Share of Br replaced by I at which CsRbBrCl (P4mm) attains the wanted lattice parameter a

At which share of Br replaced by I does the lattice parameter a of CsRbBrCl (P4mm) come to 4.2074 Å, within 0.0070 Å? This is answered by PBEsol calculations carried out in the unnamed code. Runs are restricted to 0, 33.3, 66.7 and 100 %, and no other settings can be used.

A first run is made at 33.3 %, giving 4.1151 Å. This is too low, and the direction is not yet known, so a second run is made at 66.7 %. It gives 4.1613 Å. The last step went the right way but not far enough, so 100 % is tried next. It gives 4.2028 Å. This is within the tolerance, and the search ends.